Goal: a volume per atom of 22.0 Å³, to within 0.9 Å³. The candidates are 12 crystals that contain barium. PBE calculations in VASP are run for one at a time.

Each candidate comes with a known mean atomic mass:

| candidate | mean atomic mass (u) |
|---|---|
| Ba4Sn3PbO12 (Im-3m) | 65 |
| Ba2MgFe4Si4 (Cmcm) | 58 |
| BaSr2Zr3O9 (Cmmm) | 49 |
| BaAl4PbTe8 (P422) | 105 |
| BaCaNb2O6 (P4mm) | 46 |
| Ba2PdO3 (Immm) | 72 |
| Ba2Tl2CuO6 (Cmce) | 77 |
| Ba4BiSb (Cmmm) | 147 |
| Ba3V2CdO9 (P-3m1) | 51 |
| Ba2AgSb (Heusler) | 126 |
| Ba2TiPbO6 (Fm-3m) | 63 |
| Ba2MgNi4Ge4 (Cmcm) | 75 |

Among crystals that contain barium, a higher mean atomic mass mostly goes with a larger volume per atom. Earlier results show this. We use it to pick the next candidate.

The first candidate is Ba4Sn3PbO12. Its volume per atom comes out at 15.1 Å³. That is too low. So a crystal with a higher mean atomic mass comes next: Ba2Tl2CuO6, whose mean atomic mass is 77 u. It gives 16.8 Å³. A straight line through the last two results puts the target at a mean atomic mass of about 114 u. Of those left, BaAl4PbTe8 comes nearest, at 105 u. It gives 34.7 Å³. After three runs, no match has turned up. The guiding rule, together with these results, places the wanted mean atomic mass between 77 u and 105 u. No candidate left to try lies inside that window. Of all the crystals computed, Ba2Tl2CuO6 came nearest, with 16.8 Å³.